**Which value of the biaxial strain in the (0001) plane gives Ti2CN (R-3m) the required Fermi velocity**

Let us find the biaxial strain in the (0001) plane at which Ti2CN (R-3m) reaches a Fermi velocity of 5.83 ×10⁵ m/s, to within 0.01 ×10⁵ m/s. We try settings one at a time, calculating each with SIESTA at the PBE level. For this exercise, a calculation can be done at 0, +1, +2 and +3 %, but not in between or beyond these values.

The first run, at 0 %, gives 5.91 ×10⁵ m/s. We began at one end of the range and got a value above the target. The search can only continue in one direction now. Trying +2 % gives 5.75 ×10⁵ m/s. Drawing a straight line through the last two points, we expect the target near +1.0 %. We run the closest setting, +1 %, and get 5.83 ×10⁵ m/s. This is within the tolerance, so the search ends here.